Screening crystals of space group P3m1 by phonon-limited resistivity at 300 K

We calculate the phonon-limited resistivity at 300 K of 11 crystals of space group P3m1 one after another, with r2SCAN in the unnamed plane-wave code, until one lands within 0.8 μΩ cm of 36.6 μΩ cm.

The table lists the Fermi velocity of every candidate, taken from earlier calculations.

| candidate | mean Fermi velocity (×10⁵ m/s) |
|---|---|
| NbWCN | 3.99 |
| NiTeSe | 5.18 |
| NbVCO | 3.44 |
| ZrHfCN | 5.60 |
| ZrNbCN | 4.88 |
| PtTeSe | 4.51 |
| NiAuSnSb | 7.35 |
| TiNbB | 2.83 |
| PdTeSe | 5.82 |
| AlCuIr | 5.99 |
| TaVN | 4.72 |

Earlier results on crystals of space group P3m1 guide the selection. Where the Fermi velocity is higher, the phonon-limited resistivity at 300 K is mostly lower.

We start with AlCuIr. Its phonon-limited resistivity at 300 K comes out as 17.0 μΩ cm.

The result stays under the target. The next candidate, NbVCO, has a lower Fermi velocity (3.44 ×10⁵ m/s) and gives 27.2 μΩ cm.

The result falls short of the target. We move to a lower Fermi velocity and pick TiNbB (2.83 ×10⁵ m/s), which gives 36.8 μΩ cm.

This crystal is the one the search looks for, and the search ends after three runs.